For LiInO2 (I4_1/amd), the aim is a band gap of 3.283 eV, within 0.008 eV, by adjusting the strain along [001] under uniaxial stress. Each run is calculated with HSE06@PBE in GPAW. The calculations start from structures relaxed earlier with PBEsol. No settings other than -2, -1, 0, +1 and +2 % were accessible to the calculations.

The first run, at 0 %, gives 3.327 eV. With the value too high and only one run so far, a second run at -2 % is needed. It yields 3.413 eV. A straight line through the last two runs reaches the target at about +1.0 %. The nearest available setting, +1 %, gives 3.287 eV. With this value inside the tolerance, no further runs are needed.